Which biaxial strain in the (0001) plane gives LaNi3 (R-3m) a strain normal to the plane of -0.6 %, within 0.1 %? Calculations with CHGNet 0.3.0 in the chgnet package settle this. We pick the answer from -1, -0.5, +0.5 and +1 %, because those are the only settings we can run.

Our first run uses -1 % and returns 1.2 %. So far the result is too high. We know that a crystal that is stretched in a plane usually gets thinner across it, so the next run uses +0.5 % and gives -0.6 %. With this result inside the tolerance, the search is complete.